# Finding the biaxial strain in the (001) plane at which AlGa2P3 (I-4m2) has the desired minimum direct gap

This search concerns AlGa2P3 (I-4m2): which biaxial strain in the (001) plane brings its minimum direct gap to 2.29 eV, within 0.02 eV? Each run is a calculation with G0W0@PBE in VASP 6.6.1. The structures used were those relaxed previously with PBEsol, a separate method. Calculations are possible at 0, +1, +2 and +3 % and at no other settings.

The initial run at 0 % gives a value of 2.45 eV. The first value, obtained at the extreme setting, exceeds the target. Only one side is left open, and the next run, with +2 %, gives 2.13 eV. From a straight line through the last two points, about +1.0 % is expected to meet the target. The nearest setting is +1 %, and it gives 2.30 eV. This agrees with the target of 2.29 eV within the tolerance. The search stops.